Screening of films that contain aluminium for a prescribed ionisation energy

Among 9 films that contain aluminium, a crystal with an ionisation energy of 5.56 eV (tolerance 0.10 eV) is sought. Each candidate is calculated separately with r2SCAN in VASP 6.6.1. Prior to these calculations, all structures were relaxed with PBEsol.

The candidates and their band gap, as obtained in earlier calculations:

<table>
<tr><th>candidate</th><th>crystal structure</th><th>film</th><th>band gap (eV)</th></tr>
<tr><td>Al2SiGeO7(010)</td><td>Cm</td><td>11.8 Å</td><td>3.6</td></tr>
<tr><td>Al2Ga3P5(11-20)</td><td>R3m</td><td>7.7 Å</td><td>1.5</td></tr>
<tr><td>AlInAsP(11-20)</td><td>R3m</td><td>8.2 Å</td><td>1.6</td></tr>
<tr><td>Al2B2PN3(010)</td><td>Cm</td><td>4.0 Å</td><td>1.0</td></tr>
<tr><td>SrAl2Si2(11-20)</td><td>P-3m1</td><td>8.4 Å</td><td>0.6</td></tr>
<tr><td>AlAs(11-20)</td><td>wurtzite</td><td>12.0 Å</td><td>1.9</td></tr>
<tr><td>AlInCu2O4(11-20)</td><td>R-3m</td><td>4.6 Å</td><td>0.5</td></tr>
<tr><td>AlGaO3(11-20)</td><td>R3c</td><td>9.8 Å</td><td>2.9</td></tr>
<tr><td>AlInO3(11-20)</td><td>R3m</td><td>9.7 Å</td><td>1.9</td></tr>
</table>

In earlier results for films that contain aluminium, crystals with a larger band gap mostly also had a higher ionisation energy, and this is used to direct the search.

1. Run 1, Al2B2PN3(010): 5.19 eV.
2. To raise the result, AlInAsP(11-20) is chosen, whose band gap is larger (1.6 eV). Its value is 5.58 eV.

This crystal meets the criterion, which concludes the search.